## Selection among crystals that contain platinum of a crystal with a prescribed net spin moment per atom

It is asked which of 11 crystals that contain platinum has a net spin moment per atom of 2.029 μB, within 0.050 μB. The net spin moment per atom is calculated with PBE in FLEUR MaX-R8.1 for one candidate at a time. Relaxation of the crystal structures had been carried out with PBEsol before the present calculations were made. From earlier calculations, the density of states near the Fermi level is known for each of the candidates. The table below gives these values.

| candidate | structure | DOS within 0.2 eV of the Fermi level (states/eV per atom) |
|---|---|---|
| Co3Ni3Pt2 | P4mm | 1.13 |
| CoNi6Pt | P4/mmm | 1.42 |
| Mn2FePt | F-43m | 1.12 |
| FeNi2Pt | Pmmm | 1.03 |
| FeCo2Pt | Pmmm | 0.97 |
| Co2Ni5Pt | Cmmm | 1.42 |
| Co2NiPt3 | Cmmm | 1.06 |
| Fe2CoPt5 | P4/mmm | 0.76 |
| Mn2NiPt | P4/mmm | 0.70 |
| NiCuPt | half-Heusler | 1.43 |
| MnNi2Pt | R-3m | 1.41 |

The selection makes use of the observation, from earlier results for crystals that contain platinum, that a higher density of states near the Fermi level is mostly accompanied by a smaller net spin moment per atom.

For the first candidate, FeCo2Pt, the calculation gives 1.574 μB. A crystal with a lower density of states near the Fermi level is needed because the last value is too low. The choice falls on Fe2CoPt5 (density of states near the Fermi level 0.76 states/eV per atom), which gives 1.243 μB. Against the expectation from the rule of thumb, the value for Fe2CoPt5 lies further from the target. It follows that the density of states near the Fermi level is not all that matters, and further candidates are examined. A crystal with a lower density of states near the Fermi level is needed because the last value is too low. The choice falls on Mn2NiPt (density of states near the Fermi level 0.70 states/eV per atom), which gives 2.029 μB. Since this value lies within the tolerance, the crystal is identified as the one that was sought, three runs having been made in all.